Suppose we need the mean nearest-neighbour distance of Hf3CN2 (P-3m1) to be 2.2698 Å, to within 0.0020 Å. At which biaxial strain in the (0001) plane does that happen? Calculations with PBE in VASP 6.6.1 can tell us. In this tutorial, the only settings we can run are -1.6, -0.8, 0, +0.8 and +1.6 %.

The first calculation, at +0.8 %, gives 2.2769 Å. So far the value is too high. Since stretching a crystal usually moves its atoms apart, the next setting should lie on the side this points to, so we try -0.8 %. It gives 2.2612 Å. Next, we draw a straight line through the last two points. It meets the target near +0.08 %, so we run at 0 %, the closest setting, and get 2.2690 Å. This result is close enough to the target of 2.2698 Å, and the search stops here after three runs.